Aim: to find the biaxial strain in the (001) plane at which the density of TeH4C9N2 (C2/m) reaches 2.52 g/cm³, within 0.01 g/cm³. Method: rVV10 calculations in the unnamed plane-wave code. The protocol allows calculations at -2, -1, 0, +1 and +2 % and at no intermediate or further settings.

At +2 % the first result is 2.46 g/cm³. At this stage the result is too low, and stretching a crystal usually lowers its density. Setting +1 % is therefore run next. It gives 2.49 g/cm³. On a linear estimate the target lies at about 0.0 %. Of the settings available, 0 % is nearest. It gives 2.53 g/cm³. The result agrees with the target of 2.52 g/cm³ to within the tolerance, so the search is complete after three runs.